We determine, with r2SCAN in the unnamed plane-wave code, the share of Cl replaced by I at which KCl (rock salt) attains a density of 3.11 g/cm³ to within 0.05 g/cm³. The accessible settings are restricted to 0, 25, 50, 75 and 100 %.

We begin at 0 % and obtain 1.99 g/cm³. The first run, at an extreme setting, gave a value too low, so only settings on one side remain. 25 % is next and gives 2.30 g/cm³. A linear estimate from the last two runs points to about 90 %. We run the nearest setting, 100 %, and obtain 3.09 g/cm³. This meets the target of 3.11 g/cm³ within tolerance, ending the search after three runs.